The mean nearest-neighbour distance of CuScO2 (R-3m) depends on the strain along [0001] under uniaxial stress. Which strain along [0001] under uniaxial stress gives 1.898 Å, within 0.002 Å? PET-OMAD-S calculations in UPET 0.3.1 are used to find out. Runs are available only at -1.2, 0, +1.2 and +2.4 %.

At 0 %, the first run gives 1.887 Å. Current value: too low. It is known that stretching a crystal usually moves its atoms apart. That points to +1.2 %, which gives 1.898 Å. This meets the target of 1.898 Å. No further runs.